We search 12 crystals of three elements for one with an effective hole mass of 0.55 mₑ (to within 0.04 mₑ), calculating candidates one by one with optB88-vdW in CP2K. Before the calculations, the structures were relaxed using PBE. From earlier calculations, the candidates have the following values of minimum direct gap.

```
candidate  structure  minimum direct gap (eV)
Cd4PbSe5        Imm2                     1.28
Si4SnC5         P3m1                     2.74
MgZn5O6         P31m                     1.12
InBN2            R3m                     0.82
HfSi4C5         P3m1                     1.22
Si4GeC5          R3m                     3.06
CsAu2I3         Cmcm                     1.41
Cd4SeS3         P3m1                     0.63
Al4PN3            Pm                     0.62
Sc5InN6         C2/m                     1.60
Sc5Al3N8        P2/m                     0.56
Si4SnC5          R3m                     2.32
```

In earlier results for crystals of three elements, candidates with a larger minimum direct gap were mostly those with a larger effective hole mass. This informs which one we try next. We start with InBN2, which gives 0.32 mₑ. The value is too low, and HfSi4C5, having a larger minimum direct gap of 1.22 eV, is therefore examined. It gives 0.73 mₑ. Fitting a straight line to the last two results gives a minimum direct gap near 1.04 eV. Running MgZn5O6, at 1.12 eV, yields 0.57 mₑ. That matches the target of 0.55 mₑ, so this is the crystal sought.